We have 8 crystals of space group I4_1/amd and want one with a basal-plane phonon-limited resistivity at 300 K of 7.19 μΩ cm, give or take 1.00 μΩ cm. The basal-plane phonon-limited resistivity at 300 K is calculated with PBEsol, using the unnamed plane-wave code, for one crystal at a time. The following table gives the Fermi velocity for each candidate, as obtained in earlier calculations.

| candidate | mean Fermi velocity (×10⁵ m/s) |
|---|---|
| LiAg | 8.9 |
| Sn | 12.9 |
| AgPt | 3.3 |
| PtRh | 3.8 |
| Si | 12.8 |
| NbAl | 4.4 |
| CuPt | 2.9 |
| TiAl | 3.1 |

Among crystals of space group I4_1/amd, a higher Fermi velocity has mostly gone with a lower basal-plane phonon-limited resistivity at 300 K in earlier results. This tells us where to look first. For Si, our first candidate, the calculation gives 5.38 μΩ cm. That is too low, so we turn to a crystal with a lower Fermi velocity: LiAg, with 8.9 ×10⁵ m/s. It gives 7.38 μΩ cm. That is within the tolerance, so this crystal is the one we wanted.